**Tuning the band gap of GaIn3Se4 (P3m1) by biaxial strain in the (0001) plane**

This section reports on a search for the biaxial strain in the (0001) plane at which GaIn3Se4 (P3m1) attains a band gap of 0.131 eV, with a tolerance of 0.030 eV. All runs use PBE+D3(BJ) in GPAW 26.7.0. Calculations can be carried out only at the following settings: -2, -1, 0 and +1 %.

The initial run was made at 0 % and produced 0.331 eV. To determine the direction of change, given that the value is too high, a second run was made at -1 %. It produced 0.498 eV.

A straight line through the last two runs reaches the target at about +1.2 %. The nearest available setting is +1 %, which gave 0.149 eV. At +1 %, the result of 0.149 eV lies within the tolerance, and the search was concluded after three runs.